**Searching crystals that contain arsenic for a target band gap**

Question: which of 11 crystals that contain arsenic reaches a band gap of 0.400 eV, within 0.060 eV? I answer it one calculation at a time, with PBE+D3(BJ) in VASP. The geometries come from an earlier PBE relaxation. The mean atomic mass is known in advance for all candidates:

| candidate | mean atomic mass (u) |
|---|---|
| AlIn3As2P2 (Pmm2) | 72.9 |
| CuAgAs2S2 (Pmn2_1) | 64.2 |
| AlGa2SbAs2 (P3m1) | 73.0 |
| In2BAs2P (I-4m2) | 70.2 |
| Li3As (Fm-3m) | 23.9 |
| MgGeAsP (I2_12_12_1) | 50.7 |
| Mg2Ge2AsP3 (C2) | 45.2 |
| AlGaIn4Sb3As3 (Cm) | 95.5 |
| AlAsO4 (P3_221) | 27.7 |
| In5AsP4 (Imm2) | 77.3 |
| Al3Ga2As2P3 (Cm) | 46.3 |

Among crystals that contain arsenic, a higher mean atomic mass has mostly gone with a smaller band gap in earlier results. This guides my choice.

I start with Al3Ga2As2P3. Its band gap comes out at 1.551 eV. The result is above the target, so the next pick has a higher mean atomic mass. That is AlIn3As2P2, with 72.9 u, and it gives 0.368 eV. So this is the one, and I stop here.